This entry determines the biaxial strain in the (0001) plane at which the volume per atom of LaYH6O6 (P-6) reaches 9.83 Å³, within 0.03 Å³, using PET-OMat-S calculations in UPET 0.3.1. The data cover the settings -2.4, -1.2, 0, +1.2 and +2.4 % and no others.

A first calculation at −2.4 % returns 9.38 Å³. The value so far is too low. Since stretching a crystal usually gives it more volume, the next setting is 0 %, on the side this points to. It gives 9.64 Å³. A straight line through the last two runs reaches the target at about +1.8 %. The nearest available setting is +1.2 %, which gives 9.78 Å³. The last step went the right way but not far enough, so the next run goes further, to +2.4 %. It gives 9.91 Å³. The search ends without a match. The target of 9.83 Å³ falls between the results for +1.2 % and +2.4 %, two neighbouring settings, and neither is within the tolerance. +1.2 % is closer, with 9.78 Å³, and a straight line between the results meets the target at about +1.7 %.